Let us find, among 9 crystals of space group P3m1, one whose effective hole mass is 0.15 mₑ within 0.02 mₑ. We calculate the candidates one by one with PW91 in ABINIT 10.8.3. Keep in mind that the geometries come from an earlier relaxation with PBEsol. Here is the band gap of each candidate, taken from earlier calculations.

\begin{tabular}{lr}
\hline
candidate & band gap (eV) \\
\hline
GaAl3As4 & 1.085 \\
Mg2ZnCdS4 & 1.968 \\
ScAlInN3 & 1.734 \\
Al3GaSb4 & 0.450 \\
Mg2ZnCdTe4 & 1.184 \\
Mg2ZnCdSe4 & 1.280 \\
ScGaInN3 & 1.637 \\
GaAl3N4 & 3.353 \\
Si5SnC6 & 0.742 \\
\hline
\end{tabular}

To choose the next candidate, we use a trend from earlier results for crystals of space group P3m1: where the band gap is larger, the effective hole mass is mostly larger too.

Starting with ScAlInN3, we get 0.72 mₑ.

That's above the target. Next is Al3GaSb4, whose band gap is smaller at 0.450 eV, and it gives 0.14 mₑ.

This crystal meets the target, and we have found it after two runs.